Biaxial strain in the (001) plane required for a specified band gap in SrO (rock salt)

For SrO (rock salt), the biaxial strain in the (001) plane is varied until the band gap equals 4.827 eV within 0.008 eV. Each run is a G0W0@PBE calculation in VASP. The crystal structures were relaxed beforehand with a different method, PBEsol. Only the settings 0, +0.75, +1.5 and +2.25 % can be run.

The search starts at 0 %, which gives 4.932 eV.

Result of the first run, made at an extreme setting: too high. This leaves settings on one side only. +1.5 % is run next and gives 4.830 eV. The result meets the target of 4.827 eV within tolerance. The search ends after two runs.